# Finding a crystal with a wanted density among crystals that contain oxygen

The question here is which of 10 crystals that contain oxygen has a density of 5.21 g/cm³, within 0.10 g/cm³. The density is calculated one candidate at a time with vdW-DF-cx in SIESTA.

The mean atomic mass of each candidate is already known and is listed in the table below.

\begin{tabular}{lrr}
\hline
candidate & structure & mean atomic mass (u) \\
\hline
TaNb3N4O4 & Cm & 48.3 \\
LuBO3 & R-3c & 46.8 \\
NaLaZr2O6 & Amm2 & 44.0 \\
BaSrHf2O6 & P4/mmm & 67.8 \\
GeSnO3 & C2/m & 47.9 \\
NbBiO4 & Cmmm & 61.0 \\
LuScSi2O7 & C2 & 35.3 \\
Li4ZrTiO6 & C2 & 21.9 \\
Sr2TiTaO6 & P4/mmm & 50.0 \\
BaCaHf2O6 & Amm2 & 63.0 \\
\hline
\end{tabular}

Previous results for crystals that contain oxygen indicate that the density is mostly higher where the mean atomic mass is higher. This relation guided the search. Sr2TiTaO6 is calculated first, with a result of 6.64 g/cm³. This is too high, so the next candidate has a lower mean atomic mass: NaLaZr2O6, with 44.0 u. It gives 5.25 g/cm³. This result is close enough to the target of 5.21 g/cm³, so the search ends with this crystal after two runs.